### The maximum zone-centre phonon frequency without LO shift of crystals that contain phosphorus: a targeted search

The target is a maximum zone-centre phonon frequency without LO shift of 453 cm⁻¹, within 30 cm⁻¹, among 9 crystals that contain phosphorus. The maximum zone-centre phonon frequency without LO shift is obtained for one candidate at a time from PBEsol calculations in the unnamed code.

The table below gives, for each candidate, the bulk modulus from earlier calculations.

```
candidate	structure	bulk modulus (GPa)
GaIn2AsP2	Cm	67.4
AuP2	P2_1/c	63.1
In3AsP2	I-4m2	62.6
Al4AsP3	R3m	83.0
B4PN3	P3m1	252.7
InPO4	I4_1/amd	147.9
B4AsP3	R3m	161.7
Ga6SbAsP4	C222	75.0
AlIn2AsP2	Cm	68.8
```

In earlier results for crystals that contain phosphorus, the bulk modulus and the maximum zone-centre phonon frequency without LO shift mostly rise together: a higher bulk modulus goes with a higher maximum zone-centre phonon frequency without LO shift. This is used to select candidates.

The first candidate is InPO4, whose maximum zone-centre phonon frequency without LO shift comes out as 1030 cm⁻¹. As the value exceeds the target, the next candidate is chosen with a lower bulk modulus. This is In3AsP2 (62.6 GPa), which yields 315 cm⁻¹. A straight line through the last two results puts the target at a bulk modulus of about 79.1 GPa. Of those left, Al4AsP3 comes nearest (83.0 GPa), and it gives 454 cm⁻¹. Having reached the target after three runs, the search ends with this crystal.